### Screening lead-doped crystals for a given change in volume per atom

To find a change in volume per atom of 5.3 %, within 0.2 %, among 9 lead-doped crystals, I ran PBEsol calculations in VASP for one candidate after another.

Earlier calculations provide the distance to the site's neighbours for every candidate, as shown in the following table.

```
candidate   crystal structure                                                                 defect  mean distance to neighbours (Å)
GaB5As6                  Pmm2                                             Pb-doped, cell of 24 atoms                             2.61
Hf2Nb2CN3                  Pm                                             Pb-doped, cell of 32 atoms                             2.40
Mg3Sc              Cu3Au type                                             Pb-doped, cell of 32 atoms                             3.16
AlSb                   Cmc2_1  Pb-doped, +0.5% biaxial strain in the (11-20) plane, cell of 32 atoms                             2.94
LiAlO2                   R-3m  Pb-doped, −0.75% biaxial strain in the (0001) plane, cell of 28 atoms                             2.20
SiSn                     P3m1                                             Pb-doped, cell of 24 atoms                             2.82
In5As2P3                 Imm2                                             Pb-doped, cell of 30 atoms                             2.73
TiAlCo4                 F-43m                                             Pb-doped, cell of 24 atoms                             2.82
Al2GaInSb4               P3m1                                             Pb-doped, cell of 32 atoms                             2.90
```

Earlier results for lead-doped crystals show that those with a larger distance to the site's neighbours mostly have a smaller change in volume per atom, and this is used to guide the choice of candidates.

The first candidate is Pb-doped Mg3Sc, with a calculated change in volume per atom of −0.1 %. The value is too low. Moving to a smaller distance to the site's neighbours, the next candidate was Pb-doped GaB5As6, with 2.61 Å, and it gave 7.7 %. That is too high, so the next candidate should have a larger distance to the site's neighbours: Pb-doped Al2GaInSb4, at 2.90 Å. It gave 1.1 %. A linear estimate from the last two points places the target near a distance to the site's neighbours of 2.72 Å. The closest remaining candidate is Pb-doped In5As2P3, at 2.73 Å, which yielded 1.7 %. After four runs, the search has not found a suitable crystal. The results and the guiding rule place the wanted distance to the site's neighbours between 2.61 Å and 2.73 Å, yet no candidate left to try lies in that interval. The nearest value came from Pb-doped GaB5As6, with 7.7 %.